Search over biaxial strain in the (0001) plane for a target mean nearest-neighbour distance in Ti3Pd3Si2Ge (P-62m)

The aim is to determine the biaxial strain in the (0001) plane for which Ti3Pd3Si2Ge (P-62m) attains a mean nearest-neighbour distance of 2.4884 Å, within a tolerance of 0.0030 Å. The calculations are carried out in GPAW 26.7.0 with PBEsol. Calculations are available only at the following settings: -3.6, -2.4, -1.2 and 0 %.

The first run, at -2.4 %, gives 2.4710 Å.

So far the result is too low. It is known that stretching a crystal usually moves its atoms apart. The search therefore moves to 0 %, which yields 2.5073 Å.

The straight line defined by the last two runs meets the target at approximately -1.2 %. The next run is therefore made at -1.2 %, the nearest available setting, giving 2.4896 Å.

With this result inside the tolerance, the search is complete after three runs.

A complete list of the runs, arranged in the order in which they were made, is given in the table below.

| strain (%) | mean nearest-neighbour distance (Å) |
|---|---|
| -2.4 | 2.4710 |
| 0 | 2.5073 |
| -1.2 | 2.4896 |